# Search over biaxial strain in the (100) plane for a target minimum direct gap of SiSn3O8 (Cmmm)

The aim was to find the biaxial strain in the (100) plane at which the minimum direct gap of SiSn3O8 (Cmmm) reached 3.018 eV, within 0.030 eV. Each run was a PBE0@PBE calculation in GPAW 26.7.0. The crystal structures had been relaxed with PBE before these calculations. Runs were possible only at 0, +1, +2 and +3 %.

The first calculation was done at 0 % and gave 3.578 eV. Starting from an extreme setting gave a value that was too high. With every remaining setting on one side, +2 % was tried next, and the result was 3.207 eV. A linear estimate from the last two runs put the target at about +3.0 %, so the next run was at +3 %, the closest setting available. It gave 3.018 eV. This met the target within the tolerance. In all, three runs were made.